The task is to find a crystal with a band gap of 0.983 eV among 12 crystals of space group P2/m. A result within 0.070 eV counts. We run MS2 in GPAW 26.7.0, one candidate at a time. All structures had already been relaxed with r2SCAN. The calculations here used those structures.

Each candidate's mean atomic mass is known in advance. The table gives it:

```
candidate  mean atomic mass (u)
TaVO5                        45
W3MoSi8                      73
InCdS2Cl                     65
VW3Si8                       69
TaSbO5                       55
TaNbO5                       51
ScCdS2Cl                     51
NbW3Si8                      72
BaSrPb4                     176
AlCdS2Cl                     48
TaW3Si8                      80
GaCdS2Cl                     56
```

We can use a trend seen in crystals of space group P2/m. Those with a higher mean atomic mass mostly have a smaller band gap.

Our first calculation is for GaCdS2Cl. It gives 1.065 eV.

Since the value exceeds the target, the next candidate should have a higher mean atomic mass. This is InCdS2Cl, at 65 u, which yields 1.023 eV.

We have found the crystal we were looking for. The search is over.